Al2FeCoAs2 (R-3m): solving for the biaxial strain in the (11-20) plane that yields a given in-plane stress

The question here is at which biaxial strain in the (11-20) plane the in-plane stress of Al2FeCoAs2 (R-3m) reaches 3.32 GPa, within 0.40 GPa. We answer it with PBE calculations in GPAW. The set of settings that can be run is fixed to -2, -1, +1 and +2 %.

At −1 %, the first calculation comes out at −2.15 GPa.

So far the value is too low, and more stretching needs more tensile stress. That points to +2 % as the next setting, and it gives 3.52 GPa. The result falls within the tolerance, which completes the search.